Identifying a crystal with a given minimum direct gap among crystals of three elements

Among 10 crystals of three elements, we look for a minimum direct gap of 0.530 eV, allowing a tolerance of 0.100 eV. The minimum direct gap is computed with PBEsol+D3 in SIESTA 5.4.2, one candidate at a time. Relaxation of the crystal structures had been carried out earlier, with PBE. The table below lists the known mean atomic mass of every candidate.

| candidate | mean atomic mass (u) |
|---|---|
| Si3Ge2O10 (C2) | 26.0 |
| Zn6SeS5 (P3m1) | 52.6 |
| MgSiN2 (Pna2_1) | 20.1 |
| Cd6SeS5 (P3m1) | 76.1 |
| MgZnO2 (P3m1) | 30.4 |
| LaAlO3 (cubic perovskite) | 42.8 |
| MgGa2O4 (R3m) | 32.5 |
| Al2InSb3 (P3m1) | 89.0 |
| LaInO3 (Pnma) | 60.3 |
| AlGa5N6 (P31m) | 38.3 |

In crystals of three elements, as earlier results show, those with a higher mean atomic mass mostly have a smaller minimum direct gap. The search is directed accordingly. The search begins with MgZnO2. Its minimum direct gap is 1.752 eV. Because this is too high, the search moves to LaAlO3, a crystal with a higher mean atomic mass of 42.8 u. Its result is 3.513 eV. The calculation for LaAlO3 does not follow the rule of thumb, since the result moves away from the target. Other factors besides the mean atomic mass matter, so we continue. With the result above the target, we continue with Al2InSb3, whose mean atomic mass is higher at 89.0 u. It gives 0.487 eV. With this result, the crystal sought has been found, after three runs in total.